The question was which of 12 crystals that contain nitrogen has a density of 10.3 g/cm³, within 0.2 g/cm³. I calculated the density one candidate at a time with MACE-MPA-0 in MACE.

For guidance I had the mean atomic mass of all candidates already, as in this table.

```
candidate    structure  mean atomic mass (u)
Al6As4PN            Pm                    42
Zr4CN             Cmmm                    65
Mg2PN3          Cmc2_1                    20
BN            wurtzite                    12
Sc2Ga2As3N      I4/mmm                    59
Sc2MoN2O2        P-6m2                    35
GaInN2              Cm                    53
ZrNb5N6           C2/m                    53
VMoN2             R-3m                    44
Ta3Nb4VC2N6         Cm                    67
Co3N            P6_322                    48
La3Al3N2O6          Cm                    44
```

Earlier results for crystals that contain nitrogen show that those with a higher mean atomic mass mostly have a higher density as well, so I used that to guide the choice. Zr4CN came first and gave 6.5 g/cm³. Since the result was too low, I moved to a crystal with a higher mean atomic mass, Ta3Nb4VC2N6 (67 u), and got 10.3 g/cm³. That matches the target of 10.3 g/cm³, so the search among the crystals ended here after two runs.